Among 10 crystals that contain aluminium, I looked for one with a band gap of 1.010 eV, within 0.090 eV, calculating one at a time with LDA in SIESTA 5.4.2. I have listed the mean nearest-neighbour distance for every candidate below, as known from earlier calculations.

<table>
<tr><th>candidate</th><th>structure</th><th>mean nearest-neighbour distance (Å)</th></tr>
<tr><td>AlIn4P5</td><td>R3m</td><td>2.48</td></tr>
<tr><td>TaCrAl10</td><td>P312</td><td>2.69</td></tr>
<tr><td>Al2Te3</td><td>P-3m1</td><td>2.73</td></tr>
<tr><td>ZnAl2Se4</td><td>I-4</td><td>2.41</td></tr>
<tr><td>ScAl6GaN8</td><td>P1</td><td>1.89</td></tr>
<tr><td>LiTi2AlO6</td><td>P4/mmm</td><td>2.01</td></tr>
<tr><td>AlGaHgSe2</td><td>C2/m</td><td>2.67</td></tr>
<tr><td>Al3Cu2Ir</td><td>Cmmm</td><td>2.53</td></tr>
<tr><td>AlIn2As3</td><td>Imm2</td><td>2.50</td></tr>
<tr><td>TiTaAlC</td><td>P6_3mc</td><td>2.28</td></tr>
</table>

Among crystals that contain aluminium, a larger mean nearest-neighbour distance has mostly gone with a smaller band gap in earlier results. That steered which candidate I picked next.

First up was ZnAl2Se4, with a result of 2.305 eV. Too high, so I picked TaCrAl10, whose mean nearest-neighbour distance of 2.69 Å is larger. Its result was 0.000 eV. A straight line through the last two results puts the target at a mean nearest-neighbour distance of about 2.57 Å. Of the candidates left, Al3Cu2Ir comes nearest (2.53 Å), and it gave 0.000 eV. To bring the value up, I chose AlIn4P5, with a smaller mean nearest-neighbour distance of 2.48 Å, and it gave 1.018 eV. That matches the target of 1.010 eV, so the search among the crystals ended here after four runs.